# Finding the pressure that gives CsPbI2Br (P4/mmm) a set mean nearest-neighbour distance

The task was to find the pressure that brought the mean nearest-neighbour distance of CsPbI2Br (P4/mmm) to 3.146 Å, within 0.007 Å. Calculations were done with LDA in CP2K 2026.2. Only the settings 0, 1, 2 and 4 GPa were accessible to the calculations.

We started at 0 GPa, which gave 3.223 Å.

2 GPa came next and gave 3.143 Å. It was chosen because the value had been too high and pressure usually brings the atoms closer together. The value was within the tolerance, which ended the search.